### Band gap of NaLaHfSnO6 (I-4) as a function of strain along [110] under uniaxial stress

We want the strain along [110] under uniaxial stress that brings the band gap of NaLaHfSnO6 (I-4) to 4.38 eV. A deviation of up to 0.01 eV is accepted. The runs use MS2, in VASP 6.6.1. Structural relaxation was done first, with r2SCAN, not with the method used for the values here. Calculations can be run at -1.6, -0.8, 0, +0.8 and +1.6 %, and at no other setting.

We start at 0 %. The result is 4.46 eV. That is too high. One run cannot show which way to go, so we try a second setting, at −0.8 %. It gives 4.48 eV. That took us further from the target. A run on the other side, at +0.8 %, gives 4.41 eV. On a straight line through the last two results, the target lies at about +1.49 %. At +1.6 %, the nearest available setting, we get 4.36 eV. No setting meets the target. The settings +0.8 % and +1.6 % are neighbours, and 4.38 eV falls between their results. Both miss the tolerance. The nearer is +1.6 %, with 4.36 eV. Linear interpolation puts the target at roughly +1.28 %.

All of these runs are collected in the following table. They appear in the order they were carried out.

\begin{tabular}{lr}
\hline
strain (\%) & band gap (eV) \\
\hline
0 & 4.46 \\
-0.8 & 4.48 \\
0.8 & 4.41 \\
1.6 & 4.36 \\
\hline
\end{tabular}